# Adjusting strain along [11-20] under uniaxial stress to reach a target minimum optical phonon frequency for MgCO3 (R-3c)

I want the strain along [11-20] under uniaxial stress that brings the minimum optical phonon frequency of MgCO3 (R-3c) to 196.32 cm⁻¹, within 0.60 cm⁻¹, and I find it through PBE calculations in VASP. In this workflow I am limited to the settings 0, +1.2, +2.4 and +3.6 %.

My first run is at 0 % and gives 202.75 cm⁻¹. Because the first run, at the end of the range, gave a value that was too high, I could only move in one direction. I chose +1.2 % and obtained 200.28 cm⁻¹. From the last two runs, a linear estimate gives roughly +3.1 %. I use +3.6 %, as close as the settings allow, and get 191.72 cm⁻¹. A linear estimate from the last two runs puts the target near +2.3 %, so I run at +2.4 %, the closest setting available. It gives 196.54 cm⁻¹. That is within the tolerance, so the search stops here.